Which of 14 gallium vacancies has a defect formation energy of 4.1 eV, within 0.2 eV? Candidates are calculated one at a time with PET-OMat-S using UPET.

Earlier calculations give the outward shift of the neighbours for every candidate. They are listed here.

| candidate | crystal structure | defect | mean outward shift of neighbours (Å) |
|---|---|---|---|
| Ga2CuAgO4 | P-6m2 | Ga vacancy, cell of 31 atoms | 0.14 |
| GaAuO2 | P6_3/mmc | Ga vacancy, cell of 31 atoms | 0.12 |
| AlGa4Sb3As2 | R3m | Ga vacancy (site 1 of 4), cell of 29 atoms | -0.15 |
| Ga3AsP2 | I-4m2 | Ga vacancy (next to 4 P), cell of 29 atoms | -0.11 |
| Ga2SeS | – | Ga vacancy (next to 1 Ga and 3 Se), sheet, cell of 35 atoms | -0.32 |
| Mn3Ga | I4/mmm | Ga vacancy, cell of 31 atoms | -0.06 |
| Ti3Ga | P6_3/mmc | Ga vacancy, cell of 23 atoms | 0.02 |
| AlGa3In2P6 | P3m1 | Ga vacancy (site 2 of 3), cell of 35 atoms | -0.01 |
| YAlGa4N6 | Cm | Ga vacancy (site 2 of 2), cell of 35 atoms | 0.12 |
| AlGa4InN6 | P3m1 | Ga vacancy (site 4 of 4), cell of 35 atoms | 0.22 |
| ScGaN2 | R-3m | Ga vacancy, cell of 27 atoms | 0.14 |
| Ba2GaSnP | P2_1/m | Ga vacancy, cell of 29 atoms | -1.92 |
| AlGaSbAs | P3m1 | Ga vacancy, cell of 35 atoms | -0.19 |
| GaAlP2 | Pmn2_1 | Ga vacancy, cell of 31 atoms | -0.09 |

Candidates are chosen with one trend in mind. In earlier results for gallium vacancies, those with a larger outward shift of the neighbours mostly show a higher defect formation energy.

The first crystal tried is the Ga vacancy in GaAlP2, with a defect formation energy of 4.6 eV.

This is too high. So a crystal with a smaller outward shift of the neighbours is next: the Ga vacancy in AlGaSbAs, with -0.19 Å. It gives 2.7 eV.

The result is below the target. The next candidate should have a larger outward shift of the neighbours. That is the Ga vacancy in Ga3AsP2, at -0.11 Å, which gives 4.0 eV.

The result is within the tolerance of the target. This crystal is the answer, found after three runs.